Which of 11 crystals that contain mercury has an elastic constant C33 of 56.24 GPa, within 1.00 GPa? To answer this, the elastic constant C33 is computed for each candidate in turn, with PET-MAD-S 1.6 in UPET.

Earlier calculations give the following values of volume per atom for the candidates.

\begin{tabular}{lr}
\hline
candidate & volume per atom (Å³) \\
\hline
HgSnPbSe3 (P3m1) & 26.8 \\
Mg2Hg2TeSe3 (P3m1) & 29.7 \\
ZnHg2Te3 (I-4m2) & 33.0 \\
Hg2AsI (R3m) & 34.3 \\
Cu2HgPbS4 (I-42m) & 22.2 \\
HgPbSe2 (R-3m) & 26.5 \\
Al2HgS4 (I-4) & 22.8 \\
Cd3HgTe2Se2 (P3m1) & 32.2 \\
HgPb3S4 (R-3m) & 25.3 \\
HgAl2Se4 (I-4) & 26.1 \\
Cd2HgS3 (P3m1) & 25.6 \\
\hline
\end{tabular}

In selecting candidates, use was made of the observation that crystals that contain mercury with a larger volume per atom mostly have a lower elastic constant C33, according to earlier results.

For the first candidate, Al2HgS4, the elastic constant C33 comes out as 63.06 GPa.

Since the result is too high, HgPb3S4 is chosen next for its larger volume per atom of 25.3 Å³. Its calculated value is 84.83 GPa.

Contrary to the rule of thumb, HgPb3S4 gives a value further from the target. The volume per atom is therefore not the sole factor, and the search goes on. Since the result is too high, ZnHg2Te3 is chosen next for its larger volume per atom of 33.0 Å³. Its calculated value is 56.18 GPa.

This crystal is therefore the one sought.